## Identification of a crystal with the required elastic constant C12 among crystals of space group P3m1

Which of 11 crystals of space group P3m1 has an elastic constant C12 of 40.90 GPa, within 1.00 GPa? Candidates are calculated one after another with PET-MAD-S 1.6+D3(BJ) in UPET 0.3.1.

From previous calculations, the mean nearest-neighbour distance is available for each candidate. These values are given below.

| candidate | mean nearest-neighbour distance (Å) |
|---|---|
| YGaP2 | 2.45 |
| AlInAsP | 2.47 |
| W2Mo2TeSe7 | 2.54 |
| Cd2BrCl3 | 2.67 |
| Be3CdSeS3 | 2.14 |
| Zn3HgS4 | 2.35 |
| Ga3In5Se6S2 | 2.54 |
| ZrHfSe2S2 | 2.59 |
| InBPN | 1.81 |
| CuBiPCl | 2.34 |
| Ga2InSb3 | 2.68 |

The choice is guided by a trend seen in earlier results for crystals of space group P3m1: as the mean nearest-neighbour distance rises, the elastic constant C12 mostly falls.

First, Zn3HgS4 is calculated. Its elastic constant C12 is 54.37 GPa.

Too high. A larger mean nearest-neighbour distance is chosen next, that of W2Mo2TeSe7 (2.54 Å), which yields 30.43 GPa.

A linear estimate from the last two results places the target near a mean nearest-neighbour distance of 2.46 Å. The closest remaining candidate, YGaP2 at 2.45 Å, yields 41.13 GPa.

This matches 40.90 GPa within the tolerance, so the search is concluded with this crystal.